Let us ask at what strain along [010] under uniaxial stress the mean nearest-neighbour distance of Ti2AlGa (Cmmm) equals 2.7749 Å, allowing a tolerance of 0.0010 Å. The answer comes from calculations with PBEsol, made in VASP 6.6.1. We are restricted to the settings -0.75, 0, +0.75 and +1.5 %, since these are the only ones for which calculations can be run.

A first calculation at +0.75 % yields 2.7669 Å.

The value is too low. Since one run alone does not show which way to go, we make a second at −0.75 %, which gives 2.7814 Å.

A straight line through the last two runs reaches the target at about −0.08 %. The nearest setting available is 0 %, which gives 2.7742 Å.

That is within the tolerance, and the search stops here.